For Ba2TiRuO6 (P4/mmm), the task is to tune the biaxial strain in the (001) plane until the maximum atomic spin moment is 1.370 μB to within 0.007 μB. The calculations were done with r2SCAN in VASP. The structures themselves come from an earlier relaxation with PBEsol, not with the method used here. For reference, the setup only allows runs at -3, -2, -1 and 0 %.

The first run, at 0 %, gives 1.392 μB. That first value was too high, and because it came from the setting at the edge of the range, there's just one direction left to try. −2 % came next and gave 1.329 μB. From the last two runs, a linear estimate gives about −0.7 %. The next run is at −1 %, the closest setting available, and it gives 1.372 μB. That sits within the tolerance of the target, so no further runs are needed. Total: three runs.